A minimum direct gap of 2.66 eV, within 0.08 eV, is the target of this search among 10 crystals of space group P3m1 that contain carbon. For each candidate, the minimum direct gap is obtained from a separate r2SCAN calculation in the unnamed plane-wave code.

Values of volume per atom from earlier calculations are given for each candidate in the following table.

| candidate | volume per atom (Å³) |
|---|---|
| Si4SnC5 | 11.4 |
| GeSiC2 | 11.1 |
| SiSnC2 | 13.1 |
| HfC | 15.7 |
| HfSi3C4 | 11.6 |
| HfSi4C5 | 11.4 |
| Si4PbC5 | 11.7 |
| Si4GeC5 | 10.6 |
| Si5PbC6 | 11.5 |
| Si7SnC8 | 11.0 |

The choice of candidates is guided by earlier results for crystals of space group P3m1 that contain carbon, in which a larger volume per atom mostly goes with a smaller minimum direct gap. The search starts with Si4GeC5, which gives 3.27 eV. This result is above the target, so a crystal with a larger volume per atom is taken next: Si4SnC5, whose volume per atom is 11.4 Å³. It gives 2.61 eV. With this result inside the tolerance, the crystal is identified as the one sought, after two runs.